### Tuning the strain normal to the plane of SiGeO4 (P2_1/c) by biaxial strain in the (010) plane

Find the biaxial strain in the (010) plane at which SiGeO4 (P2_1/c) has a strain normal to the plane of −2.173 %, within 0.200 %. The runs use PET-MAD-S 1.6 in UPET. Runs are possible only at -2.4, -1.2, +1.2 and +2.4 %.

Start at −2.4 %: the result is 2.408 %. The value is too high. We know that a crystal that is stretched in a plane usually gets thinner across it, so +1.2 % is the setting to try, and it yields −1.119 %. A linear estimate gives about +2.3 %. The nearest setting that can be run is +2.4 %. It gives −2.167 %. Close enough to −2.173 %, within the tolerance. Done.